Picking from crystals that contain tantalum by longitudinal speed of sound

The aim is a crystal with a longitudinal speed of sound of 7.9 km/s, within 0.1 km/s, chosen from 8 crystals that contain tantalum. Candidates are calculated one by one with r2SCAN in VASP. From earlier calculations I already know the mean nearest-neighbour distance of each candidate:

```
candidate  structure  mean nearest-neighbour distance (Å)
TaRh          P4/mmm                                 2.79
Ba2YTaO6       Fm-3m                                 2.22
ZrTaC2        P4/mmm                                 2.28
TaSi2         P6_422                                 2.57
HfTaC2        P4/mmm                                 2.26
TaPd            R-3m                                 2.85
TiTaC2        P4/mmm                                 2.20
TaW             Cmmm                                 2.78
```

Earlier results for crystals that contain tantalum show that those with a larger mean nearest-neighbour distance mostly have a lower longitudinal speed of sound. I use this to guide my choice.

1. For TaSi2, the first candidate, I find 6.7 km/s.
2. Too low, then. I move to ZrTaC2, whose mean nearest-neighbour distance is smaller at 2.28 Å, and get 7.4 km/s.
3. The value falls short, so I look for a smaller mean nearest-neighbour distance and pick Ba2YTaO6, at 2.22 Å. Its result is 6.2 km/s.
4. Contrary to what the rule of thumb suggests, Ba2YTaO6 is further from the target than before. The mean nearest-neighbour distance alone does not settle the matter, so I go on. Since the value lies below the target, I choose a crystal with a smaller mean nearest-neighbour distance. This is TiTaC2 (2.20 Å), which gives 7.9 km/s.

The result lies within the tolerance of the target, which makes this the crystal I wanted.